I looked for the biaxial strain in the (11-20) plane that brings the strain normal to the plane of Sr6Li2SbAsO12 (R-3) to 0.5 %, within 0.1 %, using r2SCAN in the unnamed code and trying one setting after another. I should add that I can only run the calculations at -1.6, -0.8, +0.8 and +1.6 % and at nothing in between.

The first setting was +1.6 %, with a result of -1.0 %. Since the value was too low and a crystal that is stretched in a plane usually gets thinner across it, the sensible next step was -0.8 %. It gave 0.5 %. Since this lies within the tolerance, the search was complete after two runs.